## Finding the share of Cr replaced by Mo that gives CrB4 (Immm) a chosen volume per atom

For CrB4 (Immm), we search for the share of Cr replaced by Mo that brings the volume per atom to 8.0 Å³, allowing a deviation of 0.1 Å³. All runs use PBEsol in VASP 6.6.1. Only the following settings are available for runs: 0, 33.3, 66.7 and 100 %.

Starting at 0 %, we find 7.3 Å³. An initial calculation at the limit of the range gave a value below the target. Only settings in one direction are therefore left, and 66.7 % follows with 8.0 Å³. That is within the tolerance, and the search is complete.